Of 10 films that contain bismuth, I want the one whose ionisation energy is 3.51 eV, within 0.10 eV. Calculations with r2SCAN in the unnamed code are done for one candidate at a time.

Below, the candidates are listed with their mean nearest-neighbour distance, taken from earlier calculations.

| candidate | crystal structure | film | mean nearest-neighbour distance (Å) |
|---|---|---|---|
| BaSrBiCl(110) | P4/mmm | 13.2 Å | 3.275 |
| NaBiO3(11-20) | R-3 | 5.6 Å | 2.083 |
| Ga4CdBi4S(010) | R3m | 8.9 Å | 2.625 |
| YNiBi(110) | half-Heusler | 9.0 Å | 2.662 |
| Na3Bi(110) | Fm-3m | 13.4 Å | 3.184 |
| NaBiS2(11-20) | R-3m | 6.1 Å | 2.772 |
| BiVO4(100) | I4_1/amd | 11.0 Å | 1.806 |
| BiAsSe(110) | Pnma | 8.7 Å | 2.618 |
| Bi2SeO6(110) | Ccce | 10.7 Å | 1.887 |
| NbBiO4(110) | Cmc2_1 | 11.3 Å | 1.976 |

Earlier results for films that contain bismuth show that those with a larger mean nearest-neighbour distance mostly have a lower ionisation energy. This guides the choice of the next candidate.

I start with Ga4CdBi4S(010), which gives 4.51 eV. That is too high, so the next candidate should have a larger mean nearest-neighbour distance: NaBiS2(11-20), with 2.772 Å. It gives 4.61 eV. Against the tendency, NaBiS2(11-20) moved the value away from the target. Mean nearest-neighbour distance is clearly not all that counts. I continue. Since the value is too high, a larger mean nearest-neighbour distance is needed. Na3Bi(110) has 3.184 Å and gives 3.53 eV. This is the crystal that was looked for, so the search ends here.